The aim here is to find at which strain along [001] under uniaxial stress the volume per atom of Ta2Ni (antifluorite) comes to 16.958 Å³, within 0.007 Å³. I answer this with PBEsol calculations in VASP. Calculations can be carried out only at the following settings: -1.6, -0.8, 0, +0.8 and +1.6 %.

The first run, at 0 %, gave 16.945 Å³.

Given that stretching a crystal usually gives it more volume, and that the value so far was too low, the appropriate next setting was +1.6 %. At this setting I found 17.022 Å³.

Since the results at 0 % and +1.6 % bracket the target, I chose +0.8 %, which lies between them. It gave 16.982 Å³.

Neither 0 % nor +0.8 % brought the result within the tolerance, although these adjacent settings bracket the target of 16.958 Å³. The best of the two is 0 %, at 16.945 Å³. By linear interpolation, the target would be met at approximately +0.28 %.